This entry determines, by calculations with r2SCAN in the unnamed plane-wave code, the biaxial strain in the (001) plane that brings the strain normal to the plane of GeO2 (Pbcn) to −0.558 % within 0.100 %. Results can be obtained at -1.5, -0.75, +0.75 and +1.5 % and at no other setting.

The search begins at −1.5 %, which gives 1.062 %.

It is known that a crystal that is stretched in a plane usually gets thinner across it. With the current value too high, the appropriate next setting is therefore +0.75 %, giving −0.513 %. The result meets the target within the tolerance, and the search stops here, after two runs.